The aim here is a uniaxial stress of 5.559 GPa for YSc3AlInN6 (Pmm2), to within 0.600 GPa, by adjusting the strain along [100] under uniaxial stress. Each trial is a calculation with PBEsol in VASP 6.6.1. Only the following settings can be computed: -1.6, -0.8, +0.8 and +1.6 %.

We begin at −0.8 %, which gives −2.989 GPa. It is known that more stretching needs more tensile stress. Because the result obtained so far is too low, the next run uses +0.8 %, and it yields 2.845 GPa.

The last two points, joined by a straight line, suggest about +1.54 %. So the next run is at +1.6 %, the nearest setting, with a result of 5.538 GPa. This result is within the tolerance, which brings the search to an end.

A summary of all these runs, in the order in which they were made, is given in the table.

| strain (%) | uniaxial stress (GPa) |
|---|---|
| −0.8 | −2.989 |
| 0.8 | 2.845 |
| 1.6 | 5.538 |